### Determination of the biaxial strain in the (11-20) plane at which In2Se3 (P6_1) attains a target volume per atom

It was to be determined at which biaxial strain in the (11-20) plane the volume per atom of In2Se3 (P6_1) comes to 28.08 Å³ within 0.04 Å³. Calculations were performed with UPET at the PET-OMAD-S level. Calculations can be performed only at the following settings: -2.25, -1.5, -0.75 and 0 %.

The search was started at 0 %. The result was 28.60 Å³. A value that is too high has been obtained up to this point. Since stretching a crystal usually gives it more volume, the setting -1.5 % is selected next, and the result is 28.06 Å³. The tolerance is met, and the search is concluded with two runs in total. The setting at which exactly 28.08 Å³ would be obtained is estimated by interpolation at about -1.444 %.